The thickness of a hydrogen-capped film with (10-10) faces at which the electron affinity of SiSn (P-3m1) reaches 2.996 eV, within 0.030 eV, was determined by calculations with HSE06 in VASP 6.6.1. Runs can only be carried out at the following settings: 3.7, 7.3, 11 and 14.7 Å.

A value of 3.465 eV was obtained from the first run, at 11 Å. Too high a value was obtained, and one run does not show which way to go. A second run at 14.7 Å gave 3.522 eV. This moved away from the target, and the next run was made on the other side, at 3.7 Å. It gave 3.009 eV. The target of 2.996 eV is met within the tolerance, so no further runs were needed.

For reference, the runs are collected in the table below, in order of execution.

```
thickness (Å)  electron affinity (eV)
11                              3.465
14.7                            3.522
3.7                             3.009
```